Problem: which of the 13 films with (001) faces has an electron affinity of 4.963 eV, to within 0.100 eV? The electron affinity is calculated with r2SCAN in VASP 6.6.1, one candidate at a time. We begin with the band gap of each candidate, known from earlier calculations.

```
candidate,crystal structure,film,band gap (eV)
CaZnF4(001),I4_1/a,5.5 Å,5.82
RhPSe(001),P2_13,11.6 Å,0.27
NaSbO2(001),C2/c,8.7 Å,2.21
PbS(001),rock salt,11.8 Å,1.76
YSc4N5(001),I4/m,6.8 Å,0.63
TaAlO4(001),P2/c,4.9 Å,3.18
MgC2(001),I4/mmm,14.1 Å,2.46
NaReO4(001),I4_1/a,5.8 Å,4.06
BaGeO3(001),P2_12_12_1,6.4 Å,4.23
BaO(001),rock salt,5.5 Å,2.24
SrS(001),rock salt,14.9 Å,2.92
In2AsP(001),P2_13,11.1 Å,0.80
HfTe2(001),Fd-3m,8.4 Å,0.28
```

Earlier results suggest that, for films with (001) faces, a larger band gap usually comes with a smaller electron affinity, so we choose accordingly.

1. The first candidate is BaO(001). Its electron affinity comes out at 0.800 eV.
2. The result is too low, so a crystal with a smaller band gap comes next: RhPSe(001), with a band gap of 0.27 eV. It gives 4.910 eV.

That matches the target within the tolerance, and the search is complete after two runs.